Searching crystals that contain chlorine for a target band gap

Using WC in GPAW 26.7.0, we calculate the band gap of 16 crystals that contain chlorine one by one until we find a value within 0.10 eV of 1.22 eV. Before these calculations, all structures had been relaxed with PBE.

For each candidate the mean atomic mass is known in advance. The values are as follows.

```
candidate            mean atomic mass (u)
ZnSiCl6 (R-3)                          38
K2BrCl (P4/mmm)                        48
CsKSnCl6 (F-43m)                       56
NiAgAsCl (R3m)                         69
Hf2Pb2P3Cl3 (P-6m2)                    97
Ag10P2S8I3Cl (Cm)                      76
Sn2SbCl (R-3m)                         99
LiYNCl (R3m)                           36
Sn4Sb2BrCl (P2/m)                     104
ZnGeCl6 (R-3)                          44
Ag5PS4Cl2 (Amm2)                       64
Ag10P2S8ICl3 (Cm)                      68
CsInCl2 (Cmcm)                         80
Cu2PbP2Cl2 (Fmm2)                      67
ZnSnCl6 (R-3)                          50
Zr2Pb2P3Cl3 (P-6m2)                    80
```

For crystals that contain chlorine, previous results indicate that the band gap mostly falls as the mean atomic mass rises: a higher mean atomic mass tends to mean a smaller band gap. The choice of candidate follows this trend.

We start with Ag10P2S8I3Cl. It gives 1.09 eV. To bring the value up toward the target, we try a lower mean atomic mass. Ag10P2S8ICl3, at 68 u, gives 1.14 eV. That result is within the tolerance, so this crystal is the one sought.